Using PBE in VASP 6.6.1, we look for the pressure at which NiAu3 (Cu3Au type) has a minimum optical phonon frequency of 85 cm⁻¹, give or take 1 cm⁻¹. The workflow supports runs at 0, 2, 4, 6 and 8 GPa and at no other settings.

The starting point is 0 GPa, with a result of 82 cm⁻¹. A first run at the outermost setting gave a value that was too low. The only way to go from there is toward the other end, so we tried 2 GPa next and got 85 cm⁻¹. That is within the tolerance, so the search stops here.